At what biaxial strain in the (001) plane does the volume per atom of Al4SbAs3 (P-43m) come to 25.43 Å³? A result within 0.04 Å³ is accepted, and each run is made with PBE in VASP. The settings at which a calculation may be performed are restricted to 0, +0.75, +1.5 and +2.25 %.

A starting value of 25.71 Å³ is obtained at +2.25 %. It is known that stretching a crystal usually gives it more volume. With the current value too high, the setting is therefore moved to +1.5 %, and 25.52 Å³ is obtained. The last step went in the right direction but not far enough, so the setting is moved further, to +0.75 %. This gives 25.33 Å³. The search is ended without success. Although 25.43 Å³ is bracketed by the results for +0.75 % and +1.5 %, both lie outside the tolerance. The best available setting is +1.5 %, with 25.52 Å³, while interpolation suggests that the target would be reached at about +1.14 %.